Sought: a crystal among 10 crystals with the cubic perovskite structure whose band gap is 1.936 eV, within 0.100 eV. The band gap is obtained with RPBE in GPAW, for one candidate at a time.

The following table lists the candidates together with their mean nearest-neighbour distance, taken from earlier calculations.

| candidate | mean nearest-neighbour distance (Å) |
|---|---|
| BaSnO3 | 2.28 |
| RbCdF3 | 2.48 |
| MgTiO3 | 2.09 |
| CaTiO3 | 2.12 |
| PbTiO3 | 2.17 |
| BaTiO3 | 2.20 |
| SrTiO3 | 2.15 |
| BaZrO3 | 2.31 |
| TiGeO3 | 2.12 |
| ZnCuH3 | 1.94 |

The choice was guided by earlier results for crystals with the cubic perovskite structure, in which the band gap is mostly larger where the mean nearest-neighbour distance is larger.

1. For the first candidate, MgTiO3, a value of 1.679 eV is found.
2. Since the value is too low, a candidate with a larger mean nearest-neighbour distance is chosen. CaTiO3 (2.12 Å) gives 1.888 eV.

The target of 1.936 eV is matched within the tolerance by this crystal, and the search was closed after two runs.